Among 12 crystals that contain thorium, one with a density of states near the Fermi level of 0.569 states/eV per atom, within 0.030 states/eV per atom, is sought. Candidates are calculated one at a time with r2SCAN+SOC in the unnamed code. Each candidate's volume per atom is known from earlier calculations and appears in the following table.

| candidate | structure | volume per atom (Å³) |
|---|---|---|
| ThAl | Cmcm | 26.770 |
| ThSe | rock salt | 26.251 |
| ThSbSe | P4/nmm | 26.933 |
| ThSi | P6_3/mmc | 33.686 |
| Th3Al2 | P4/mbm | 27.544 |
| ThIr | Cmcm | 23.352 |
| ThCu2Si2 | P4/nmm | 16.550 |
| ThRh2 | P6_3/mmc | 18.904 |
| ThAu2 | P6/mmm | 22.642 |
| ThSi | NiAs type | 28.375 |
| ThCu2Ge2 | P4/nmm | 17.554 |
| Th2Ga | I4/mcm | 27.681 |

Within crystals that contain thorium, volume per atom and density of states near the Fermi level mostly rise together in earlier results, with a larger volume per atom giving a higher density of states near the Fermi level. This guides which candidate comes next.

The first calculation, for ThRh2, gives 0.249 states/eV per atom. Since the value is too low, ThIr follows, with its larger volume per atom of 23.352 Å³. The result is 0.574 states/eV per atom. It is therefore the crystal that was sought, and no further candidates need checking.